A target band gap among crystals that contain arsenic

LDA+SOC calculations in GPAW 26.7.0 are run on 13 crystals that contain arsenic, one at a time, until one shows a band gap of 0.895 eV within 0.040 eV. The crystal structures had been relaxed with r2SCAN before these calculations. The mean atomic mass of each candidate is already known:

```
candidate     structure  mean atomic mass (u)
AlGa4As4P          Imm2                  63.7
Nb2AsC         P6_3/mmc                  68.2
GaAs        zinc blende                  72.3
InAs          rock salt                  94.9
Ga2AsP           Pmn2_1                  61.3
Al2InSbAs2         Imm2                  73.4
Ga4Sb2AsP         P-42m                  78.5
Al3GaAsP3          Pmm2                  39.8
Al3SbAs2             Cm                  58.8
Al3BAsP3           Pmm2                  32.4
In2SbAs             R3m                 106.6
In2AsP           P4/mmm                  83.9
TaWAs2             Pmm2                 128.7
```

In earlier results on crystals that contain arsenic, the band gap was mostly smaller for those with a higher mean atomic mass. This trend guides the choice.

We begin with InAs. Its band gap comes out as 0.000 eV.

The result lies below the target. A crystal with a lower mean atomic mass comes next, Al3GaAsP3 (39.8 u), and gives 1.248 eV.

A straight line through the two latest results reaches the target at a mean atomic mass near 55.4 u. Al3SbAs2 has the closest mean atomic mass of the remaining crystals, 58.8 u, and yields 0.902 eV.

With this result, the crystal fits the target of 0.895 eV, and no further candidates are needed. The search took three runs.